This report covers a search for the biaxial strain in the (110) plane that gives CoPdRuSi6 (I4mm) a density of 5.313 g/cm³ within 0.007 g/cm³, based on PBE calculations in VASP. The search is confined to 0, +1.2, +2.4 and +3.6 %, since runs are possible at these settings only.

Run 1 at 0 %: 5.462 g/cm³. The result so far is too high, and stretching a crystal usually lowers its density. On that basis the search continues with +2.4 %, which returns 5.374 g/cm³. The last two runs, joined by a straight line, point to roughly +4.1 %. Run at +3.6 %: 5.316 g/cm³. The search ends here, since the result is close enough to the target. Total: three runs.